### Finding the strain along [001] under uniaxial stress that gives MnFeNi3Pd3 (Pmm2) a set mean nearest-neighbour distance

VASP calculations with PBEsol guide the search. The target is a mean nearest-neighbour distance of 2.5736 Å for MnFeNi3Pd3 (Pmm2), within 0.0005 Å. We vary the strain along [001] under uniaxial stress. Our data set gives results at 0, +0.8, +1.6 and +2.4 % only.

We start at +1.6 %. The result is 2.5714 Å.

Here stretching a crystal usually moves its atoms apart. Our result is too low, so +2.4 % is the sensible next step. It yields 2.5735 Å.

We are within the tolerance now, and the search stops after two runs.